At which biaxial strain in the (0001) plane does the density of Ru (hcp) reach 11.85 g/cm³, to within 0.03 g/cm³? Calculations with PBE in VASP answer this. The choice is restricted to 0, +1, +2 and +3 %.

The first run, at 0 %, gives 12.29 g/cm³.

So far the result is too high. It is known that stretching a crystal usually lowers its density. The search therefore moves to +2 %, which gives 11.95 g/cm³.

A straight line through the last two runs reaches the target at about +2.6 %. The nearest available setting, +3 %, gives 11.79 g/cm³.

No setting meets the tolerance. The target of 11.85 g/cm³ lies between the results for +2 % and +3 %, which are neighbouring settings, but neither is close enough. The nearer is +3 %, at 11.79 g/cm³. A straight line between the two results reaches 11.85 g/cm³ at about +2.6 %.